Calculations with PET-OMat-S in UPET 0.3.1 are used to determine the biaxial strain in the (111) plane at which the volume per atom of MgAu (CsCl type) equals 18.819 Å³, within 0.070 Å³. It is assumed that runs are possible at -3, -1.5, 0, +1.5 and +3 % and at no other settings.

At 0 %, the calculation yields 18.041 Å³. The next setting is fixed by the observation that stretching a crystal usually gives it more volume. As the present value is too low, the run is made at +3 %. It gives 18.809 Å³. Since this lies within the tolerance, no further run is needed.